# Biaxial strain in the (001) plane required for a given mean nearest-neighbour distance in NdMg (P4/mmm)

The biaxial strain in the (001) plane at which NdMg (P4/mmm) attains a mean nearest-neighbour distance of 3.377 Å, within 0.001 Å, is sought through calculations with PET-OMat-S in UPET. Results are available solely for -2, -1, 0, +1 and +2 %.

Initially, at 0 %, the value is 3.369 Å. With the current value too low, the search moves to +1 %, because stretching a crystal usually moves its atoms apart. This setting gives 3.377 Å. This is within the tolerance of the target, and the search ends.